MACE-MPA-0 calculations in MACE are used to find at which biaxial strain in the (010) plane the density of AlGaIn6S8 (Amm2) equals 3.923 g/cm³, within 0.009 g/cm³. The accessible settings are limited to -2.4, -1.2, 0, +1.2 and +2.4 %, and no intermediate values can be run.

The search starts at 0 %, which gives 4.016 g/cm³. It is known that stretching a crystal usually lowers its density. With the current value too high, the search moves to +1.2 %, and the run returns 3.971 g/cm³.

Next, a linear estimate through the last two runs gives about +2.5 %, so the run is made at +2.4 %, the nearest available. It gives 3.920 g/cm³. The search is complete, since this value is within the tolerance.